Which of 12 crystals that contain oxygen has a volume per atom of 14.6 Å³, within 0.2 Å³? Candidates were calculated one at a time using PBEsol in SIESTA. For all candidates, the mean atomic mass was available beforehand, as listed below.

```
candidate,structure,mean atomic mass (u)
La2LuYO6,Pm,63.77
Ba4PbO5,I4/mmm,83.65
Ba2TaAlO6,P4/mmm,57.86
Ba2ZrTaO6,Fm-3m,64.28
LaMg2TaO6,C2/m,46.45
Mg2ZnO3,I4/mmm,27.00
LiIO3,P6_3,36.37
Sr2CdFeO4,I4/mmm,50.94
Ca2TaAlO6,Fm-3m,38.41
NiCuO2,I4_122,38.56
AgO,P4_2/mmc,61.93
PdO2,fluorite,46.14
```

The candidates were ordered using a trend found in earlier results for crystals that contain oxygen: those with a higher mean atomic mass mostly had a larger volume per atom.

Run one was done for Sr2CdFeO4 and gave 14.1 Å³.

Since the value fell short of the target, Ba2TaAlO6 was chosen for its higher mean atomic mass of 57.86 u. The result was 12.8 Å³.

The result for Ba2TaAlO6 moved away from the target, contrary to the rule of thumb, so the mean atomic mass was not all that counted. The search continued. To bring the value up, a higher mean atomic mass was needed. La2LuYO6, at 63.77 u, was calculated and returned 14.4 Å³.

This crystal fulfilled the target, 14.6 Å³, and the search ended after three runs.